### Looking through crystals that contain tantalum for a target value of formation energy

Target: a formation energy of −2.24 eV/atom, within 0.10 eV/atom, for one of 11 crystals that contain tantalum. Calculations are done one at a time with PBE in VASP 6.6.1.

Already available for all candidates is the mean atomic mass:

\begin{tabular}{lr}
\hline
candidate & mean atomic mass (u) \\
\hline
TiTa2Al9 (Fmmm) & 54 \\
Hf2Ta (P-3m1) & 179 \\
TaCu (CsCl type) & 122 \\
Ta3IrO8 (P2/m) & 72 \\
TiTa5C6 (Cmmm) & 85 \\
Ta3W2C5 (I4/mmm) & 97 \\
TaCu (P4/mmm) & 122 \\
TaCo8NiMo2 (Pmm2) & 75 \\
TaNiP2 (Pnma) & 75 \\
Ta3Mn2B (P4\_132) & 111 \\
LuScTa2O8 (P2) & 59 \\
\hline
\end{tabular}

Guide for the choice: in earlier results for crystals that contain tantalum, mean atomic mass and formation energy mostly rise together. For Hf2Ta, taken first, the formation energy is 0.18 eV/atom. The result is above target. Next comes Ta3W2C5, whose mean atomic mass is lower at 97 u, and it gives −0.30 eV/atom. Since the value is too high, a crystal with a lower mean atomic mass is chosen next. This is LuScTa2O8, with 59 u, and it gives −3.25 eV/atom. Drawing a straight line through the two latest points gives a mean atomic mass of roughly 72 u. Ta3IrO8, with 72 u, is nearest and yields −2.20 eV/atom. It meets the target of −2.24 eV/atom. This is the crystal sought.